The aim was to find, among 12 crystals that contain indium, a crystal whose formation energy is -0.37 eV/atom to within 0.05 eV/atom. Each candidate was calculated separately using PET-OMAD-S in UPET 0.3.1. For each candidate, the volume per atom from earlier calculations is as follows.

```
candidate,structure,volume per atom (Å³)
AlInSbP,Pmm2,26.9
ScTaInC,P6_3mc,16.2
In7Au4Sb,Amm2,23.6
Sc3GaInN5,I4mm,11.2
Sc2InN3,Immm,11.6
Al4GaInAs4P2,Pmm2,22.8
InGeB,P6_3/mmc,18.6
Ga4In2Sb5N,P3m1,27.5
In3AsP2,P3m1,26.3
AlIn5AsP5,P1,24.9
In2SbP3,P-6m2,21.1
Ga4In2As3P3,Cm,23.1
```

The choice of the next candidate is guided by earlier results for crystals that contain indium, in which a larger volume per atom mostly coincided with a higher formation energy.

Starting with Ga4In2As3P3, the result is -0.28 eV/atom. The value is too high. Moving to a smaller volume per atom, the next candidate was Al4GaInAs4P2, with 22.8 Å³, and it gave -0.40 eV/atom. This is the crystal in question, and the search ends after two runs.